To establish the strain along [1-100] under uniaxial stress that gives GaN (wurtzite) a maximum zone-centre phonon frequency without LO shift of 860.8 cm⁻¹, within 0.7 cm⁻¹, a series of Stillinger-Weber calculations is run in LAMMPS. Calculations are available only at -2, -1, 0, +1 and +2 %.

Starting at 0 %, the calculation gives 866.5 cm⁻¹. This is above the target. As a single run does not show which direction to take, a second run is made at -2 %. It gives 874.1 cm⁻¹. The change went in the wrong direction, so the search turns to the opposite side. At +2 % the value is 860.8 cm⁻¹. With this result inside the tolerance, the search is complete after three runs.